The question was at which biaxial strain in the (001) plane the strain normal to the plane of Zr2HfTi2N5 (Immm) would be 0.65 %, with a tolerance of 0.07 %. It was answered by runs with PBEsol in Quantum ESPRESSO. Only the settings -1, -0.5, +0.5 and +1 % were open to calculation.

The first run, at -0.5 %, gave 0.34 %.
The value so far was too low. Since a crystal that is stretched in a plane usually gets thinner across it, the next run used -1 %, which gave 0.67 %.
With this value inside the tolerance, the search was complete after two runs.
By interpolation between the runs, a result of exactly 0.65 % would correspond to about -0.970 %.